# On the pressure required for a given density of Y2CdS4 (spinel)

For Y2CdS4 (spinel), the pressure is sought at which the density comes to 4.16 g/cm³, within 0.01 g/cm³. Each run is a calculation with LDA in CP2K. The set of settings at which calculations were possible is limited to 0, 0.5, 1 and 1.5 GPa.

The search begins at 1 GPa, where the value obtained is 4.19 g/cm³. Given that the present result is too high, and given that pressure raises the density, the appropriate next setting is 0 GPa. It gives 4.14 g/cm³.

A linear estimate from the last two runs places the target near 0.40 GPa. The closest setting that can be used is 0.5 GPa, and there the value is 4.17 g/cm³. This value meets the target of 4.16 g/cm³ within the tolerance, so no further runs are required.